Which of 14 crystals that contain nitrogen has a band gap of 1.37 eV, within 0.09 eV? The band gap is calculated with PBE in FLEUR MaX-R8.1 for one candidate at a time. The crystal structures had been relaxed with PBEsol before these calculations. Each candidate's mean atomic mass is known beforehand and appears in the table below.

| candidate | mean atomic mass (u) |
|---|---|
| Li4NF (I4_1/a) | 10 |
| Ti2AlN (P6_3/mmc) | 34 |
| ScAlGa2In2N6 (Cm) | 44 |
| ScAl5N6 (P3m1) | 22 |
| HfCr2CN2 (I4/mmm) | 54 |
| AlGa2N3 (P-3m1) | 35 |
| YAlGa2N4 (P-42m) | 39 |
| Sc3AlInN5 (Cm) | 35 |
| YSc2In2N5 (R-3m) | 48 |
| VW3N4 (P-6m2) | 82 |
| Ge3N4 (P6_3/m) | 39 |
| Y3InN4 (P4/mmm) | 55 |
| TaWN2 (Pmm2) | 98 |
| YInN2 (P-4m2) | 58 |

Since earlier results for crystals that contain nitrogen show a higher mean atomic mass mostly going with a smaller band gap, the candidates are chosen accordingly.

1. The first candidate is HfCr2CN2, and its band gap comes out as 0.00 eV.
2. Next, because the value is too low, comes ScAl5N6, whose mean atomic mass of 22 u is lower. Its result is 3.07 eV.
3. That is too high, so a crystal with a higher mean atomic mass comes next: YSc2In2N5, whose mean atomic mass is 48 u. It gives 1.34 eV.

Since this is within the tolerance of the target value, this crystal is the one that was looked for, found after three runs.